At which biaxial strain in the (001) plane does the maximum zone-centre phonon frequency without LO shift of ScTaPb2O6 (Amm2) come to 678 cm⁻¹, within 4 cm⁻¹? We answer this with calculations using PET-OMat-S in UPET. Only the settings -2, -1, 0, +1 and +2 % were available for the calculations.

Our first run is at 0 %, and it comes out at 722 cm⁻¹.
The value is above the target. With only one run we cannot tell which direction helps, so we try −1 % as well, which gives 745 cm⁻¹.
From the last two runs, a linear estimate gives about +1.9 %. We take the nearest available setting, +2 %, and obtain 678 cm⁻¹.
The result is within the tolerance, so the search is complete after three runs in total.